# Which biaxial strain in the (0001) plane yields the wanted volume per atom for Ni6MoSi6 (P6/mmm)

The volume per atom of Ni6MoSi6 (P6/mmm) should come to 12.184 Å³, within 0.030 Å³. The biaxial strain in the (0001) plane that achieves this is sought with MACE-MPA-0 in MACE 0.3.16. At -1.2, 0, +1.2 and +2.4 % a run is possible, and at no other setting.

The first run, at -1.2 %, gives 11.506 Å³. Current value: too low. It is known that stretching a crystal usually gives it more volume. Accordingly, 0 % comes next and gives 11.729 Å³.

Drawing a straight line through the last two results puts the target at about +2.4 %. The run at +2.4 %, the nearest setting, gives 12.184 Å³. Here the search ends, since the result is within the tolerance.